**Screening crystals that contain sulfur for a target density**

Using LDA in SIESTA 5.4.2, candidates from 14 crystals that contain sulfur are calculated in turn to find a density of 2.841 g/cm³, within 0.200 g/cm³.

For guidance, the known mean atomic mass of all candidates:

| candidate | mean atomic mass (u) |
|---|---|
| Li4SO (P4/mmm) | 13 |
| TaMoS4 (Pmmn) | 68 |
| TaVS5 (Pm) | 56 |
| NiPtS2 (R3m) | 79 |
| TiMoSe2S2 (P3m1) | 61 |
| Cd2SO (P4/mmm) | 68 |
| Pt3Se5S (P3m1) | 112 |
| Zn2SeS (Cm) | 60 |
| GaInS2 (R3m) | 62 |
| Ca3SnS (Pm-3m) | 54 |
| ZnCuS2 (P-4m2) | 48 |
| Ge4Te2SeS (Pm) | 82 |
| HfTiS4 (P-3m1) | 59 |
| Al2S3 (R-3c) | 30 |

Earlier results for crystals that contain sulfur show that those with a higher mean atomic mass mostly have a higher density. This guides the choice.

1. A first calculation for Ca3SnS gives 3.254 g/cm³.
2. The value lies above the target. A lower mean atomic mass is called for, and ZnCuS2, at 48 u, gives 4.510 g/cm³.
3. ZnCuS2 breaks the rule of thumb: its result lies further from the target. The mean atomic mass does not settle everything, and the search continues. Since the value is too high, Al2S3 is tried next for its lower mean atomic mass of 30 u. It gives 2.950 g/cm³.

That matches the target of 2.841 g/cm³ within the tolerance. Search done after three runs.